# Step by step: reaching a chosen lattice parameter a in Fe2Co2N (P4/mmm) by changing the pressure

Here we search for the pressure that gives Fe2Co2N (P4/mmm) a lattice parameter a of 3.762 Å, with a tolerance of 0.003 Å, by running PBE calculations in Quantum ESPRESSO. Runs are available at 0, 2.5, 5, 7.5 and 10 GPa and at no other settings.

A first calculation at 5 GPa yields 3.748 Å.

A value that is too low can be corrected with some basic physics: pressure usually shortens the lattice parameters. So we move to 2.5 GPa. This gives 3.762 Å. That is within the tolerance, and no further runs are needed.